Goal: find the biaxial strain in the (001) plane at which GeSn2C (P-4m2) has a density of 6.246 g/cm³ (±0.010 g/cm³). All runs used r2SCAN in VASP. Runs are only available at -2, -1, 0, +1 and +2 %.

First run at 0 %, result 6.107 g/cm³. Since stretching a crystal usually lowers its density and the value so far is too low, -1 % is the next setting to try. It gives 6.178 g/cm³.

A linear estimate from the last two runs points to about -2.0 %, so I ran the nearest setting, -2 %: 6.249 g/cm³. That is close enough, so the search stops after three runs.